## Searching films with (11-20) faces for a target surface energy

The aim is to find, among 10 films with (11-20) faces, one whose surface energy comes to 1.482 J/m², within 0.040 J/m². I ran PET-MAD-S 1.6+D3(BJ) in UPET for one candidate at a time.

Each candidate's mean nearest-neighbour distance is known from earlier calculations and is given in the following table.

```
candidate,crystal structure,film,mean nearest-neighbour distance (Å)
CaCd2As2(11-20),P-3m1,4.4 Å,2.70
Al2CS(11-20),R3m,6.9 Å,1.98
NaSnN(11-20),P6_3mc,6.6 Å,2.14
ZnHgTeSe(11-20),R3m,8.6 Å,2.54
Ga2AsP(11-20),P3m1,3.9 Å,2.32
TiSiC2(11-20),R3m,4.8 Å,1.86
Sr2SO(11-20),R-3m,7.9 Å,2.50
Zn5Te3Se2(11-20),R3m,8.4 Å,2.50
GaAlAs2(11-20),P3m1,4.0 Å,2.40
Zn3Se2S(11-20),P3m1,6.0 Å,2.33
```

Earlier results show that, among films with (11-20) faces, a larger mean nearest-neighbour distance mostly goes with a lower surface energy. This guided which candidate I tried next. I calculated ZnHgTeSe(11-20) first. The result was 0.268 J/m². To bring the value up, I turned to a crystal with a smaller mean nearest-neighbour distance. That was Al2CS(11-20), at 1.98 Å, which gave 1.475 J/m². With this result within the tolerance, the search is over after two runs, and this is the crystal I was after.